At which biaxial strain in the (11-20) plane does the net spin moment per atom of Fe2Ni (CdI2 type) come to 1.84 μB, to within 0.01 μB? We answer this question with PBEsol calculations in SIESTA 5.4.2. Only the settings -3, -2, -1 and 0 % may be used for runs. Intermediate values are not accessible.

We begin at 0 %, which yields 1.93 μB. The first run was made at the extreme setting, and the value obtained is too high. Only settings on one side remain, so -1 % is taken next. It gives 1.91 μB. We have moved the right way but have not yet gone far enough. A run at -2 % gives 1.89 μB. Since the last step moved toward the target without reaching it, we continue to -3 %, where the result is 1.84 μB. This value is close enough to 1.84 μB, and the search is complete after four runs.